This search fixes the strain along [100] under uniaxial stress for which CrNiO4 (Cmcm) reaches a uniaxial stress of 1.976 GPa, give or take 0.200 GPa. Calculations: r2SCAN, VASP 6.6.1. The only settings we can calculate are -1, -0.5, +0.5 and +1 %.

Starting point +0.5 %. Result: 0.948 GPa. We know that more stretching needs more tensile stress. With the value too low, the next setting is +1 %, and it returns 1.893 GPa. This is within the tolerance, so the search stops here.